Poisson's ratio of BeS (zinc blende) as a function of strain along [111] under uniaxial stress

Which strain along [111] under uniaxial stress gives BeS (zinc blende) a Poisson's ratio of 0.2166, within 0.0010? Runs with PBEsol in Quantum ESPRESSO 7.5 settle it. Runs are possible only at the following settings: -3, -1.5, 0, +1.5 and +3 %.

Starting at 0 % gives 0.2232. The result is too high, and a single run cannot tell which way to move. At +3 % it is 0.2105. A straight line through the last two runs reaches the target at about +1.6 %. The nearest available setting is +1.5 %, which gives 0.2171. The result lies within the tolerance, so no further run is needed.